# A crystal with the wanted volume per atom, picked from crystals of space group Fm-3m

We want a crystal with a volume per atom of 14.3 Å³, within 0.3 Å³, from a list of 11 crystals of space group Fm-3m. Method: SevenNet-l3i5, program: SevenNet, one candidate per run. For guidance, the mean atomic mass of each candidate, already known:

| candidate | mean atomic mass (u) |
|---|---|
| K2ReI6 | 113.98 |
| Ba2InSbO6 | 60.72 |
| Sc6In2O | 57.26 |
| Ba2ScTaO6 | 59.66 |
| Ba2TaAlO6 | 57.86 |
| Ba2TiSnO6 | 53.72 |
| Ba2TiMnO6 | 47.35 |
| Ca2TiMnO6 | 27.90 |
| Sr2TiMnO6 | 37.40 |
| K2TaBiO6 | 56.41 |
| Sr2TaAlO6 | 47.92 |

In earlier results for crystals of space group Fm-3m, those with a higher mean atomic mass mostly showed a larger volume per atom. So we lean on the mean atomic mass when choosing.

First candidate: Sr2TiMnO6, with a volume per atom of 11.8 Å³. Below target. Next is Sr2TaAlO6, with a higher mean atomic mass (47.92 u). Result: 12.2 Å³. That falls short. Trying a higher mean atomic mass with Ba2TiSnO6 (53.72 u) gives 13.9 Å³. A straight line through the last two results puts the target at a mean atomic mass of about 55.08 u. Of those left, K2TaBiO6 (56.41 u) is closest, and it gives 14.1 Å³. So this crystal is the one the search was after. Done after four runs.